The question is which of 9 crystals that contain magnesium reaches a volume per atom of 11.25 Å³ within 0.50 Å³. Each candidate gets its own vdW-DF-C09 calculation in SIESTA. For each candidate the table gives the known mean atomic mass.

```
candidate,structure,mean atomic mass (u)
LiMg2Ga,Heusler,31
MgO,rock salt,20
Na2Mg2SbP,P4mm,41
Mg2Zn2CdO5,Imm2,37
Mg5Te4S,I4/mmm,66
MgZn2CdO4,Pm,41
Sr2MgWS6,I4/m,58
MgPbO2,P4mm,66
Mg2SnO4,spinel,33
```

In earlier results for crystals that contain magnesium, the mean atomic mass and the volume per atom mostly rise together, with a higher mean atomic mass usually meaning a larger volume per atom. This guides my choice.

Starting with MgPbO2, I obtain a volume per atom of 16.92 Å³. To bring the value down I go to a lower mean atomic mass: Sr2MgWS6 at 58 u gives 21.55 Å³. Against the rule of thumb, Sr2MgWS6 takes the value further from the target. So the mean atomic mass is not the only factor, and the search continues. To bring the value down I go to a lower mean atomic mass: Mg2SnO4 at 33 u gives 11.58 Å³. This crystal meets the target within the tolerance, and I stopped after three runs.